Calculations with Quantum ESPRESSO 7.5 at the PBEsol level were used to find the thickness of a film with (110) faces for which the mean nearest-neighbour distance of ZnCdTe2 (I-42d) lies within 0.0020 Å of 2.6157 Å. Only a fixed set of settings could be run, namely 4.5, 6.7, 8.9 and 11.1 Å.

I began at 6.7 Å, which gave 2.6345 Å. Too high a value and no indication of direction led to a second run, at 11.1 Å, which yielded 2.6489 Å. That step took the value away from the target. The next run was at 4.5 Å, on the opposite side, and gave 2.6155 Å. Since this value lies within the tolerance, no further runs were needed, and the search took three runs in total.